Pressure required for a target density of AlB3AsN3 (P3m1)

The pressure is sought at which AlB3AsN3 (P3m1) has a density of 3.366 g/cm³ within 0.020 g/cm³. Each run is a PBE+D3(BJ) calculation in VASP. The choice of setting is restricted to 0, 1, 2 and 4 GPa.

The search begins at 0 GPa, giving 3.335 g/cm³. The current value is too low. It is known that pressure raises the density, so the search moves to 2 GPa and obtains 3.473 g/cm³.

The target lies between the results at 0 GPa and 2 GPa, so the next run is at 1 GPa, between them. It gives 3.410 g/cm³. Between the neighbouring settings 0 GPa and 1 GPa, the results pass the target 3.366 g/cm³ without either coming within the tolerance. Setting 0 GPa comes closest, with 3.335 g/cm³. By linear interpolation the target would be reached at about 0.4 GPa.